Of 15 films that contain aluminium, I want the one whose minimum direct gap is 1.29 eV, within 0.09 eV. Calculations with PBEsol in the unnamed plane-wave code are done for one candidate at a time. For each candidate, the table below lists the mean nearest-neighbour distance from earlier calculations.

| candidate | crystal structure | film | mean nearest-neighbour distance (Å) |
|---|---|---|---|
| AlGaInP3(11-20) | P3m1 | 4.0 Å | 2.33 |
| K2NaAlF6(110) | Fm-3m | 11.5 Å | 2.03 |
| AlGa2InSb4(11-20) | R3m | 4.4 Å | 2.63 |
| AlAuAsBr(010) | Cc | 22.8 Å | 2.44 |
| AlGaO3(010) | Cc | 8.4 Å | 1.73 |
| AlAsN2O(010) | Cc | 5.8 Å | 1.72 |
| AlAuTe2(11-20) | P3m1 | 8.8 Å | 2.63 |
| AlAgO2(10-10) | P6_3/mmc | 12.5 Å | 1.94 |
| Al7Sb2As5(110) | – | 14 Å, Sb at the surface | 2.46 |
| Al2S3(10-10) | R-3c | 7.0 Å | 2.26 |
| GaAlP2(110) | Pmc2_1 | 10.0 Å | 2.32 |
| Al2GaBSb2As2(010) | Cm | 10.0 Å | 2.31 |
| Al2Ga2SiO8(001) | C2/m | 14.9 Å | 1.78 |
| AlCuO2(10-10) | P6_3/mmc | 7.4 Å | 1.84 |
| Al5SbAs3P(11-20) | R3m | 8.1 Å | 2.43 |

For films that contain aluminium, earlier results suggest that a larger mean nearest-neighbour distance mostly goes with a smaller minimum direct gap, and the choice of candidates follows this.

AlCuO2(10-10) is calculated first and gives 2.14 eV.

Above target. The next choice is K2NaAlF6(110), with a larger mean nearest-neighbour distance of 2.03 Å, giving 5.61 eV.

The result for K2NaAlF6(110) moved away from the target, against the rule of thumb, so mean nearest-neighbour distance is not all that matters. The search continues. Since the value is too high, a larger mean nearest-neighbour distance is needed. AlGa2InSb4(11-20) has 2.63 Å and gives 1.31 eV.

So this is the crystal that fits the target of 1.29 eV. The search ends after three runs.